## Strain along [001] under uniaxial stress required for a given uniaxial stress in B2AsN (P-4m2)

Task: find the strain along [001] under uniaxial stress at which B2AsN (P-4m2) has a uniaxial stress of -4.690 GPa (tolerance 0.700 GPa). Calculations are run with r2SCAN in VASP. Calculations can be carried out at -1.6, -0.8, +0.8 and +1.6 % and at no other settings.

At -0.8 %, -3.349 GPa is obtained.

Because more stretching needs more tensile stress, and the value obtained so far is too high, the search was moved to -1.6 %. This run gave -6.690 GPa.

No available setting reaches -4.690 GPa within the tolerance. The target falls between the results at -1.6 % and -0.8 %, two neighbouring settings. Of these, -0.8 % is closer, with -3.349 GPa. A linear estimate between the two results places the target at about -1.12 %.